### Finding the biaxial strain in the (001) plane that gives GaP (zinc blende) a wanted Young's modulus

At which biaxial strain in the (001) plane does the Young's modulus of GaP (zinc blende) reach 128.0 GPa, within 0.5 GPa? We answer this with PBEsol calculations in Quantum ESPRESSO. The choice is limited to -2.4, -1.2, 0, +1.2 and +2.4 %, the only settings at which runs can be made.

The first run, at 0 %, gives 130.9 GPa. The value is too high. With only one run we cannot yet tell which direction lowers it, so a second run follows at −2.4 %: 134.5 GPa. From the last two runs, a linear estimate puts the target at about +1.9 %. At +2.4 %, the nearest available setting, the result is 124.9 GPa. Draw a straight line through the last two results: it hits the target near +0.9 %. The nearest setting we can use is +1.2 %, and it gives 128.2 GPa. This is within the tolerance, so the search stops here.